**Which of the crystals of space group P4/mmm that contain sulfur has the wanted density of states near the Fermi level**

Which crystal, of 13 crystals of space group P4/mmm that contain sulfur, reaches a density of states near the Fermi level of 0.239 states/eV per atom, within 0.020 states/eV per atom? Candidates are calculated singly with PBEsol in SIESTA. Known values of the mean nearest-neighbour distance, from earlier calculations:

| candidate | mean nearest-neighbour distance (Å) |
|---|---|
| BaRuSO2 | 2.28 |
| CaYPS | 2.81 |
| Cd2SeS | 2.76 |
| MgSnS2 | 2.76 |
| Ti2SnPbS6 | 2.55 |
| CdSnS2 | 2.79 |
| Zn4P2S | 2.45 |
| TaSF2 | 2.10 |
| HgPbSeS | 2.88 |
| GaInS2 | 2.71 |
| CdHgTeS | 2.85 |
| Zn2SeS | 2.59 |
| CdPbTeS | 2.91 |

In earlier results for crystals of space group P4/mmm that contain sulfur, mean nearest-neighbour distance and density of states near the Fermi level mostly move in opposite directions. A candidate with a larger mean nearest-neighbour distance is therefore expected to have a lower density of states near the Fermi level.

Ti2SnPbS6 comes first. Its density of states near the Fermi level is 0.327 states/eV per atom.

That is too high, so the next candidate has a larger mean nearest-neighbour distance: GaInS2, at 2.71 Å. It gives 0.370 states/eV per atom.

GaInS2 goes against the rule of thumb: its result lies further from the target. The mean nearest-neighbour distance alone does not decide. The search goes on. Since the value is too high, HgPbSeS is tried next for its larger mean nearest-neighbour distance of 2.88 Å. It gives 0.232 states/eV per atom.

This is the crystal that was looked for, so the search ends.